Selecting from crystals of three elements by minimum direct gap

We have 10 crystals of three elements and want one with a minimum direct gap of 4.086 eV, allowing 0.200 eV. Calculations with mBJ in VASP are made for one candidate at a time. We did not relax the structures with the same method: that step had already been done with PBE.

We start from the mean atomic mass of the candidates, known in advance and given in the following table.

```
candidate  structure  mean atomic mass (u)
AlIn3Sb4        Amm2                 107.3
Sn2CO6          C222                  38.4
CsNaF2          R-3m                  48.5
LiTaO3          C2/c                  47.2
GaInAs2         P3m1                  83.6
LuTaO4         P-4m2                  70.0
B3BiO6            C2                  33.7
HfGeO4          Cmmm                  52.5
InAlSb2        P-4m2                  96.3
KLiTe         P4/nmm                  57.9
```

Earlier results for crystals of three elements show that those with a higher mean atomic mass mostly have a smaller minimum direct gap. We use this to guide the choice.

Our first candidate, GaInAs2, has a minimum direct gap of 0.351 eV. Too low, then, and so the next candidate should have a lower mean atomic mass. We take LiTaO3 (47.2 u) and find 5.624 eV. A straight line through the last two results puts the target at a mean atomic mass of about 57.8 u. Among the crystals left, KLiTe comes nearest, with 57.9 u, and it gives 3.891 eV. That is close enough to the target of 4.086 eV, so this crystal is our answer.